What share of F replaced by H gives K3TeF (Pm-3m) a band gap of 4.41 eV, within 0.02 eV? PBE0 calculations in VASP provide the answer. Before these calculations, all structures had been relaxed with PBEsol. The choice is limited to 0, 33.3, 66.7 and 100 %, since runs are possible only there.

The first run, at 0 %, gives 4.15 eV.

Too low at the end of the range: the first run leaves only one side to search. Running 33.3 % next gives 4.41 eV. That is close enough to 4.41 eV. The search needed two runs in all.